Question: which of these 12 crystals with the zinc-blende structure reaches a band gap of 0.359 eV, within 0.060 eV? We answer it with LDA+SOC in Elk 10.4.9, one candidate per run. Before these calculations, the structures were relaxed with a different method, PBEsol. The table below lists the known mean atomic mass of each candidate.

```
candidate,mean atomic mass (u)
InN,64.41
CdS,72.23
GeSn,95.67
SiGe,50.36
AlN,20.49
CdTe,120.00
CdSe,95.69
InP,72.90
AlP,28.98
GaP,50.35
TaGe,126.79
BP,20.89
```

Among crystals with the zinc-blende structure, the band gap is mostly smaller where the mean atomic mass is higher. This is known from earlier results. We choose candidates with it in mind.

We start with TaGe. Its band gap comes out as 0.000 eV. This is too low. So we pick a crystal with a lower mean atomic mass: CdSe, with 95.69 u. It gives 0.205 eV. A straight line through the last two results puts the target at a mean atomic mass of about 72.33 u. Of the crystals left, CdS comes nearest, with 72.23 u. It gives 0.844 eV. A straight line through the last two results reaches the target at a mean atomic mass of about 90.04 u. The nearest remaining candidate is GeSn, with 95.67 u. We get 0.000 eV. The value is below the target. So the next crystal should have a lower mean atomic mass. InP has 72.90 u, and it gives 0.399 eV. InP gives 0.399 eV. This meets the target of 0.359 eV. It took five runs.